We look for the share of N replaced by B that brings the lattice parameter c of Sr2N (R-3m) to 20.796 Å, allowing a deviation of 0.005 Å. Each run uses PBE+D3 in CP2K. Keep in mind that the crystal can be computed at 0, 8.33, 14.29 and 25 % only.

A first run is made at 14.29 %, and it gives 20.761 Å. Since the result is too low and one point alone does not give a direction, a second run follows at 8.33 %. The result is 20.786 Å. We are moving the right way but have not arrived yet, so we continue to 0 %. The result is 20.798 Å. So 0 % is the setting we were looking for: it gives 20.798 Å, which meets the target, and it took three runs to get there.